The aim is a density of 10.375 g/cm³ (tolerance 0.005 g/cm³) for Hf3Nb4C3N4 (Cm), to be reached by varying the strain along [010] under uniaxial stress. Calculations use r2SCAN in VASP 6.6.1. No setting other than -1, -0.5, 0, +0.5 and +1 % can be sampled.

At -0.5 %, the initial calculation yields 10.431 g/cm³. The value obtained so far is too high. It is known that stretching a crystal usually lowers its density, so the search moves to 0 % and obtains 10.403 g/cm³.

Drawing a straight line through the last two results points to about +0.50 %. The run at +0.5 %, closest to this, gives 10.376 g/cm³. This lies within the tolerance, and the search ends after three runs.